Finding the pressure that gives Cu2O (Pn-3m) a chosen density

For Cu2O (Pn-3m), the aim is a density of 6.10 g/cm³, within 0.02 g/cm³. The pressure is varied, and each setting is calculated with PBE in Quantum ESPRESSO. No settings other than 0, 2.5, 5 and 7.5 GPa can be run.

The initial run is made at 0 GPa and gives 6.00 g/cm³. The value so far is too low. It is known that pressure raises the density. The next run therefore uses 5 GPa, which gives 6.22 g/cm³. A straight line through the last two runs reaches the target at about 2.3 GPa. The nearest available setting is 2.5 GPa, which gives 6.10 g/cm³. With this value the target is reached within the tolerance. The search is complete.